Using Quantum ESPRESSO with PBEsol, we vary the pressure for BeSO4 (I-4) until its volume per atom comes to 8.882 Å³, within 0.200 Å³. Only the settings 0, 4, 8, 12 and 16 GPa can be computed, and the search is restricted to them.

The first run, at 0 GPa, gives 11.793 Å³. Setting 4 GPa is tried next and gives 10.546 Å³. The choice follows from the last result being too high, since pressure lowers the volume per atom. A linear estimate from the last two runs puts the target near 9.3 GPa. We run at 8 GPa, the closest available setting, and obtain 9.750 Å³. Drawing a straight line through the last two points gives about 12.4 GPa. The nearest setting we can use, 12 GPa, yields 9.190 Å³. A straight line through the last two runs reaches the target at about 14.2 GPa. The nearest available setting is 16 GPa, which gives 8.774 Å³. With this, the target is met and the search is complete.